We seek the pressure for which the calculated lattice parameter c of In2Cu (Amm2) equals 19.758 Å within 0.020 Å. All runs use PBEsol in VASP 6.6.1. Only the settings 0, 0.5, 1, 1.5 and 2 GPa can be computed.

A first calculation at 1 GPa gives 19.787 Å. Result so far: too high. Physical basis for the next step: pressure usually shortens the lattice parameters. Next setting: 2 GPa, giving 19.623 Å. With the target enclosed by the runs at 1 GPa and 2 GPa, we run at 1.5 GPa, which lies between them, and obtain 19.707 Å. Neither 1 GPa nor 1.5 GPa gives a result within the tolerance, although these neighbouring settings bracket the target of 19.758 Å. Of the two, 1 GPa is closer, with 19.787 Å. Interpolating linearly between them gives about 1.18 GPa for the target.

The table below lists all runs described above, in the order in which they were made.

| pressure (GPa) | c (Å) |
|---|---|
| 1 | 19.787 |
| 2 | 19.623 |
| 1.5 | 19.707 |